Using PET-OMAD-S in UPET 0.3.1, we look for the share of Nb replaced by V at which the formation energy of TaNbN2 (P31m) equals -1.301 eV/atom to within 0.004 eV/atom. Keep in mind that calculations are available only at 0, 33.3, 66.7 and 100 %, so the answer has to be one of these settings.

We start at 33.3 % and obtain -1.293 eV/atom. Since the result lies above the target and a single run shows no trend, we add a run at 66.7 %. It gives -1.254 eV/atom. The direction was wrong. On the other side, at 0 %, we find -1.314 eV/atom. Between 0 % and 33.3 % there is no further setting to try, and neither of them is within the tolerance of the target, which lies between their results. The best we can report is 33.3 %, giving -1.293 eV/atom. If we draw a straight line between the two results, it crosses -1.301 eV/atom near 21 %.